Among 10 crystals that contain calcium, I look for one whose volume per atom is 16.0 Å³ within 0.5 Å³. Each candidate gets its own SCAN calculation in VASP 6.6.1.

I start from the known mean atomic mass of the candidates, listed here.

```
candidate,structure,mean atomic mass (u)
CaGe2,I4/mmm,62
CaFe2As2,I4/mmm,60
BaCaZr2O6,P4/mmm,46
CaC2,I4/mmm,21
CaTiO3,Amm2,27
SrCaTi2O6,Fm-3m,32
Ca2TeS,P4/mmm,60
Ca2MgNi3H9,P-3m1,19
CaZr2PbO6,P4/mmm,53
CaSi2,I4/mmm,32
```

For crystals that contain calcium, earlier results link a higher mean atomic mass to a larger volume per atom in most cases. I pick candidates with this in mind.

First I calculate SrCaTi2O6 and get 11.7 Å³. The result is below the target. Next is BaCaZr2O6, with a higher mean atomic mass of 46 u, which gives 14.3 Å³. Drawing a straight line through the last two points, I expect the target near a mean atomic mass of 55 u. I take CaZr2PbO6, at 53 u the nearest one left, and get 14.1 Å³. The rule of thumb fails for CaZr2PbO6: its result is further from the target. So the mean atomic mass does not settle it, and I keep searching. The next candidate, CaFe2As2, has a higher mean atomic mass of 60 u, since the last result was too low. It gives 15.9 Å³. This is the crystal I was looking for, so the search ends here.